## Finding the biaxial strain in the (110) plane at which Cr3Si (Pm-3n) reaches a target in-plane stress

The in-plane stress of Cr3Si (Pm-3n) depends on the biaxial strain in the (110) plane. Using r2SCAN in VASP, we search for the setting that brings it to 5.666 GPa, within 1.000 GPa. Only the settings -2, -1, +1 and +2 % can be used in the calculations.

Starting at +2 %, the value comes out as 10.103 GPa. Because the current value is too high and more stretching needs more tensile stress, the setting is moved accordingly. The run at +1 % gives 5.259 GPa. This agrees with the target of 5.666 GPa within the tolerance, which concludes the search after two runs. By interpolation, the setting giving exactly 5.666 GPa is about +1.08 %.